### Finding the pressure at which NbAl3 (I4/mmm) has the wanted lattice parameter a

The question for NbAl3 (I4/mmm) is at which pressure its lattice parameter a reaches 3.74 Å, within 0.01 Å. We answer it with PBEsol calculations in VASP. The setup allows runs at 0, 5, 10 and 15 GPa only, and nothing in between.

The search begins at 0 GPa, with a result of 3.82 Å. Our current value was too high. Physics helps here: pressure usually shortens the lattice parameters. That fixes the side of the next setting, 10 GPa, and the run there gave 3.74 Å. This lies close enough to the target value of 3.74 Å, so no further runs are needed.